On the strain along [001] under uniaxial stress required for a prescribed uniaxial stress of Si4GeC3 (Amm2)

For Si4GeC3 (Amm2), the strain along [001] under uniaxial stress is sought at which the uniaxial stress comes to 3.915 GPa, with a tolerance of 0.500 GPa. The runs are r2SCAN calculations performed in VASP. Only the settings -2, -1, +1 and +2 % are accessible to the calculations.

A first calculation at −2 % gives −4.805 GPa. The current value is too low. It is known that more stretching needs more tensile stress. The search therefore moves to −1 %, which yields −2.470 GPa. A straight line through the last two runs reaches the target at about +1.7 %. The nearest available setting, +2 %, gives 5.039 GPa. Since the results at −1 % and +2 % bracket the target, an intermediate setting, +1 %, is chosen next. The value there is 2.520 GPa. Neither +1 % nor +2 % gives a result within the tolerance, although they are neighbouring settings and the target, 3.915 GPa, lies between their results. The closest result is 5.039 GPa, for +2 %. A linear estimate places the target at about +1.6 %.